This search looks for the biaxial strain in the (111) plane that gives CaS (rock salt) a volume per atom of 22.9 Å³, within 0.1 Å³. Each run is a calculation with PET-OMat-S in UPET. Runs were possible at a fixed set of values, namely -1.2, 0, +1.2 and +2.4 %.

The search begins at 0 %, which gives 23.4 Å³.

The value stands too high at this point. Because stretching a crystal usually gives it more volume, the right move is clear. The search goes to -1.2 %. There it finds 23.0 Å³.

It lies within the tolerance of the target. No further run is needed.